Identifying a crystal with a specified mean nearest-neighbour distance among crystals that contain phosphorus

The aim of this search is to find which of 11 crystals that contain phosphorus has a mean nearest-neighbour distance of 1.76 Å, within 0.04 Å. The mean nearest-neighbour distance is calculated for one candidate at a time with r2SCAN in VASP. The table below gives the known mean atomic mass for every candidate.

```
candidate    structure  mean atomic mass (u)
ScP2S4I         P4/mmm                  45.3
Hf5P4C            I4/m                 102.8
Ag2P            P6/mmm                  82.2
V2SiP2S2         P-6m2                  36.6
K5Sr2P3         I4/mmm                  46.4
B6P               R-3m                  13.7
Al4As3P             Cm                  45.5
Al5InP4N2           Pm                  33.5
Ta4Nb2AsPC4         Cm                  88.6
Fe3PO7             R3m                  28.2
InSiP              R3m                  58.0
```

For crystals that contain phosphorus, a higher mean atomic mass has mostly been accompanied by a larger mean nearest-neighbour distance in earlier results. This relation is used to direct the search.

The search started from Hf5P4C, for which the calculated mean nearest-neighbour distance is 2.43 Å.

As the value is too high, the search moved to a lower mean atomic mass, taking InSiP (58.0 u). The outcome was 2.42 Å.

The last result is too high, so a crystal with a lower mean atomic mass was taken next: B6P, with a mean atomic mass of 13.7 u. It gave 1.76 Å.

This crystal is therefore the one sought, and the search is concluded after three runs.